### Screening crystals of space group Imm2 that contain phosphorus for a given Debye temperature

This search runs through 15 crystals of space group Imm2 that contain phosphorus one at a time, calculating the Debye temperature with PET-MAD-S 1.6 in UPET, until one gives 415.3 K within 9.0 K.

Known values of the volume per atom, from previous calculations, for all candidates:

```
candidate    volume per atom (Å³)
Al3AsP2                     21.29
Al3As2P                     22.10
Al5SbP4                     22.08
B3SbP2                      13.50
Al3In2As3P2                 23.96
In5SbAs2P2                  28.49
HfMoP2                      16.00
Al5Sb4P                     27.48
Ga3AsP2                     21.05
Al2Ga2InP5                  21.37
Al5As3P2                    21.93
In3AsPN                     22.64
In3AsP2                     26.59
Al4GaAs2P3                  21.42
In3SbAsP                    29.50
```

Previous results on crystals of space group Imm2 that contain phosphorus indicate that the Debye temperature is mostly lower when the volume per atom is larger. This trend directs the search.

The first candidate is In3AsP2. Its Debye temperature comes out as 262.5 K. Below target, so the next candidate is Al4GaAs2P3, with a smaller volume per atom of 21.42 Å³. It gives 439.1 K. By a linear estimate, the target corresponds to a volume per atom of about 22.12 Å³. Among the remaining crystals, Al3As2P at 22.10 Å³ is closest. It gives 423.3 K. This crystal is the one sought, and the search stops after three runs.